Selecting among crystals that contain neodymium by formation energy

Among 11 crystals that contain neodymium, one is to be found whose formation energy equals -0.64 eV/atom within a tolerance of 0.10 eV/atom. The candidates are calculated one after another, with PBE+U in VASP. The following table gives the known mean atomic mass of every candidate.

| candidate | structure | mean atomic mass (u) |
|---|---|---|
| Nd3HfFe5O14 | P321 | 48.5 |
| Nd2EuSe4 | I-42d | 108.0 |
| NdGdCd2Rh2 | Pnma | 122.0 |
| Nd2MnGaO6 | P2_1/c | 50.9 |
| Nd2EuTa2O9 | Cmc2_1 | 67.6 |
| NdTbCo2O6 | Pmc2_1 | 51.7 |
| Sr3NdMn2O8 | Amm2 | 46.1 |
| NdEu2Pt9 | R-3m | 183.7 |
| NdEu2Pd2 | R-3 | 132.2 |
| NdMn7O12 | Im-3 | 36.0 |
| Ba3NdCoO6 | R-3c | 64.7 |

Earlier results for crystals that contain neodymium show that those with a higher mean atomic mass mostly have a higher formation energy. This is used to guide the choice of the next candidate. A first calculation is made for Sr3NdMn2O8, giving -2.88 eV/atom. The value lies below the target. A candidate with a higher mean atomic mass is therefore needed, and NdEu2Pd2, with 132.2 u, is calculated, giving -0.61 eV/atom. This result is within the tolerance of the target, so the search among the crystals is complete.